**Locating a target effective electron mass among crystals of space group I4/mcm that contain oxygen**

Which of 12 crystals of space group I4/mcm that contain oxygen reaches an effective electron mass of 0.248 mₑ, within 0.040 mₑ? Each candidate is calculated in turn with PBEsol in VASP.

The minimum direct gap of each candidate, known from earlier calculations, is listed below.

```
candidate  minimum direct gap (eV)
MgZrO3                       2.001
SrTaNO2                      0.778
PbZrO3                       2.210
SrZrO3                       3.732
GaInO3                       0.499
ScInO3                       1.398
CdTiO3                       1.803
ZnSnO3                       0.585
YAlO3                        3.619
ZrZnO3                       0.612
ScAlO3                       2.729
TiZnO3                       1.532
```

For crystals of space group I4/mcm that contain oxygen, earlier results show that a larger minimum direct gap mostly goes with a larger effective electron mass, and this guides the choice. Starting with ScAlO3, the result is 1.185 mₑ. Too high. Moving to a smaller minimum direct gap, the next candidate is GaInO3 (0.499 eV), which gives 0.138 mₑ. Drawn through the last two results, a straight line meets the target at a minimum direct gap of about 0.733 eV. Nearest among those left is SrTaNO2, at 0.778 eV. It yields 0.442 mₑ. A straight line through the last two results puts the target at a minimum direct gap of about 0.600 eV. Of the crystals left, ZrZnO3 comes nearest, at 0.612 eV, and gives 0.237 mₑ. This is the crystal in question, and no further candidates need be examined.